Find the strain along [100] under uniaxial stress for which the density of WMoN2 (Pmm2) equals 12.759 g/cm³, within 0.010 g/cm³. The calculations use PBEsol and run in Quantum ESPRESSO. A calculation is possible at -2, -1, 0, +1 and +2 %, but at no other setting.

We start at +2 %. The result is 12.653 g/cm³. We have a value that is too low. It is known that stretching a crystal usually lowers its density. This points to 0 % as the next setting. That run gives 12.794 g/cm³. Between 0 % and +2 % the value passes the target. We run at +1 % and get 12.721 g/cm³. The search ends without a match. The results for 0 % and +1 % lie on either side of 12.759 g/cm³. Both miss the tolerance. We report 0 %, which comes closest with 12.794 g/cm³. Drawing a straight line between the two results gives about +0.5 % for the target.